Selection of a crystal by net spin moment per atom from films that contain iron

Target: a net spin moment per atom of 0.66 μB, within 0.04 μB. Candidates: 11 films that contain iron. Method: PBE in GPAW, one candidate per run. Previous calculations provide the following density of states near the Fermi level for the candidates.

```
candidate     crystal structure                     film  DOS within 0.2 eV of the Fermi level (states/eV per atom)
FeCoB2(010)              Pmc2_1                    3.9 Å                                                        1.0
LiFeAs(100)              P4/nmm                    7.6 Å                                                        0.6
FeTe(10-10)           NiAs type                    3.6 Å                                                        1.0
FeCoNi2(110)               Pmm2                    6.1 Å                                                        1.1
VFeB2(010)                 Amm2                    7.5 Å                                                        0.7
FeAu4(311)                    –  12 Å, Fe at the surface                                                        0.8
Fe2NiCu(110)             P4/mmm                    3.6 Å                                                        0.9
FeNi3(111)           Cu3Au type                    4.1 Å                                                        1.2
Fe2Si(10-10)              P-3m1                   13.6 Å                                                        0.7
FeCoB(010)                 Pbcm                   10.1 Å                                                        0.9
FeNi2(111)                    –  12 Å, Fe at the surface                                                        1.4
```

The choice of the next candidate follows a trend from earlier results for films that contain iron: where the density of states near the Fermi level is higher, the net spin moment per atom is mostly larger as well.

First, VFeB2(010) is calculated. Result: 0.42 μB. Too low. A crystal with a higher density of states near the Fermi level is chosen, FeAu4(311) (0.8 states/eV per atom), and gives 0.66 μB. The search ends with this crystal.